At which biaxial strain in the (110) plane does the volume per atom of GaCo (CsCl type) reach 11.96 Å³, within 0.02 Å³? Calculations with PBE in VASP answer this. Calculations are available only at 0, +1, +2 and +3 %.

At +1 %, the first result is 12.10 Å³.

The result so far was too high. Since stretching a crystal usually gives it more volume, the next run used 0 %. It gave 11.96 Å³.

This is close enough to the target. The search took two runs in all.